The question here is at which biaxial strain in the (010) plane the minimum direct gap of TaNbIn2O8 (P2) reaches 5.228 eV, within 0.010 eV. I answer it with calculations using HSE06 in VASP 6.6.1. All structures had first been relaxed using r2SCAN. The setup allows runs at -1.5, -0.75, 0, +0.75 and +1.5 %, with no settings in between or beyond these.

The first run, at 0 %, gives 5.163 eV. The value is too low, but one point does not show the direction. I try −1.5 % next, which gives 5.227 eV. That meets the target: at −1.5 % the value is 5.227 eV, close enough to 5.228 eV. The search took two runs.